**Search for a given minimum direct gap among crystals that contain magnesium**

Among 11 crystals that contain magnesium, one is sought whose minimum direct gap equals 1.760 eV, to within 0.100 eV. Candidates are calculated one after another with PBEsol, using Quantum ESPRESSO 7.5. The candidates and their known values of the mean atomic mass are presented in the following table.

| candidate | mean atomic mass (u) |
|---|---|
| MgZn2Te3 (P3m1) | 89.64 |
| MgZn3Hg2Se6 (Cm) | 91.29 |
| MgZn3O4 (Cm) | 35.56 |
| Mg3CdHg4O8 (Pm) | 69.73 |
| MgSiP2O8 (Amm2) | 20.19 |
| RbLiMgF4 (P4/mmm) | 27.53 |
| Mg3CdS4 (P3m1) | 39.20 |
| MgCd4Te2Se3 (R3m) | 96.61 |
| BaMg2P2 (P-3m1) | 49.58 |
| Mg6CdTe4Se3 (R3m) | 71.83 |
| MgHgS2 (R3m) | 72.25 |

Among crystals that contain magnesium, previous calculations indicate that a higher mean atomic mass generally accompanies a smaller minimum direct gap. The search is directed accordingly.

The first calculation concerns RbLiMgF4 and yields a minimum direct gap of 5.603 eV. This result is too high, so a crystal with a higher mean atomic mass is taken next: MgZn3Hg2Se6, whose mean atomic mass is 91.29 u. It gives 0.278 eV. A straight line through the last two results places the target at a mean atomic mass of about 73.54 u. Among the remaining candidates, MgHgS2 comes nearest, with 72.25 u, and gives 0.657 eV. Because this value is below the target, the next calculation concerns BaMg2P2, whose mean atomic mass is lower, at 49.58 u. It returns 1.699 eV. Accordingly, this is the crystal sought, and no further candidates need to be examined.